**Finding the biaxial strain in the (010) plane that gives WGeO4 (Pnna) a chosen volume per atom**

For WGeO4 (Pnna), the volume per atom should reach 13.64 Å³, within 0.02 Å³. The task is to find the biaxial strain in the (010) plane at which this happens. Each run is a PBE calculation in CP2K. The calculations can only be done at -1, -0.5, 0, +0.5 and +1 %.

I started at 0 %. This gives 13.55 Å³. So far the result is too low. Since stretching a crystal usually gives it more volume, the next setting should be +1 %. The run with +1 % gives 13.76 Å³.

A straight line through the last two runs reaches the target at about +0.43 %. The nearest available setting is +0.5 %. It gives 13.65 Å³. The result matches 13.64 Å³ within the tolerance. So the search stops after three runs.